The band gap of Sr2HfSnO6 (C2/m) is to be brought to 4.06 eV, within 0.02 eV, by a suitable choice of pressure. The calculations use PBE in GPAW 26.7.0. Runs are possible at 0, 1.5, 3 and 4.5 GPa, and not at any setting in between.

The search starts at 0 GPa, with a result of 3.86 eV.

The search began at the edge of the available settings, where the result came out too low. This leaves one direction open, and the run with 1.5 GPa gives 3.96 eV.

A linear estimate from the last two results places the target near 3.0 GPa, so the next run is at 3 GPa, the closest setting. It gives 4.06 eV.

This meets the target of 4.06 eV within the tolerance, and no further runs are needed.